# Finding the pressure at which LuAl2BiO6 (P4/mmm) reaches a set change in volume per atom

Using MACE-MPA-0+D3(BJ) in MACE 0.3.16, I search for the pressure that gives LuAl2BiO6 (P4/mmm) a change in volume per atom of -3.45 %, with a tolerance of 0.20 %. In this workflow I am limited to the settings 2.5, 5, 7.5 and 10 GPa.

I start at 5 GPa, which gives -2.39 %. This is too high. To learn which way to move, I run a second point at 10 GPa, which gives -4.48 %. A linear estimate from the last two runs puts the target near 7.5 GPa, so I run at 7.5 GPa, the closest setting available. It gives -3.47 %. That is within the tolerance, so the search stops here.